Target lattice parameter a for Al (fcc): search over share of Al replaced by Co

The share of Al replaced by Co is sought at which Al (fcc) has a lattice parameter a of 3.872 Å, to within 0.050 Å. The lattice parameter a is calculated with LDA using GPAW. Runs can be performed at 0, 25, 75 and 100 %, and at no other setting.

At 25 %, the first run yields 3.729 Å.

The value is too low. One run does not indicate the direction, so a second run follows at 75 %, giving 3.468 Å.

Since the result moved away from the target, the next setting, 0 %, lies on the other side. It gives 3.990 Å.

The search ends without a match. The settings 0 % and 25 % are adjacent, and their results bracket the target of 3.872 Å, yet both fall outside the tolerance. The closest result, 3.990 Å, belongs to 0 %. A straight line between the two results meets the target at approximately 11 %.